For Zr4HfO10 (R-3m), I look for the pressure that brings the lattice parameter c to 44.228 Å, with a tolerance of 0.050 Å. Each run is a MACE-MPA-0 calculation in MACE. I can only run the calculation at the following settings: 0, 5, 10, 15 and 20 GPa.

The first run, at 0 GPa, gives 44.504 Å. My result is too high at this point. Since pressure usually shortens the lattice parameters, the next setting should be 5 GPa. It gives 44.207 Å.

This result lies within the tolerance of the target value, so no further run is needed. Between the runs, an interpolation places exactly 44.228 Å at roughly 4.65 GPa.